Matching a target ionisation energy among films with (100) faces

To find which of 9 films with (100) faces came to an ionisation energy of 4.941 eV, within 0.100 eV, candidates were calculated singly in VASP 6.6.1 with r2SCAN.

The following table lists the band gap of every candidate, as obtained in earlier calculations.

```
candidate	crystal structure	film	band gap (eV)
Ta2ZnO6(100)	P4_2/mnm	7.1 Å	3.6
HfSiSe(100)	P4/nmm	7.2 Å	0.2
AlInAs2(100)	Pmn2_1	4.2 Å	2.0
Al2PN(100)	P-4m2	16.0 Å	1.0
Al2InSb3(100)	I-4m2	8.9 Å	1.0
TiGeO4(100)	I-4m2	3.7 Å	4.0
LaCuSeO(100)	P4/nmm	8.0 Å	1.8
Ge(100)	P4_32_12	8.9 Å, H-capped	1.4
K5Br2Cl3(100)	C2/m	6.6 Å	3.9
```

In earlier results for films with (100) faces, those with a larger band gap tended to have a higher ionisation energy. Candidates were chosen with this in mind. First, Ta2ZnO6(100) was taken, giving an ionisation energy of 7.720 eV. To bring the value down, Al2PN(100) was calculated next, its band gap being 1.0 eV and thus smaller. The result was 5.001 eV. The crystal therefore met the requirement, and the search stopped here.